Sought: the pressure that gives BPO4 (I-4) a lattice parameter a of 4.182 Å, within 0.020 Å. All runs were made with MACE-MPA-0 in MACE. No settings other than 0, 4, 8 and 16 GPa were considered in the calculations.

First, a run at 0 GPa is performed, giving 4.462 Å. The next run used 8 GPa, which gave 4.193 Å. This setting was chosen on the side indicated by physics, since pressure usually shortens the lattice parameters and the preceding value was too high. The deviation from the target is within the tolerance. The search was therefore closed.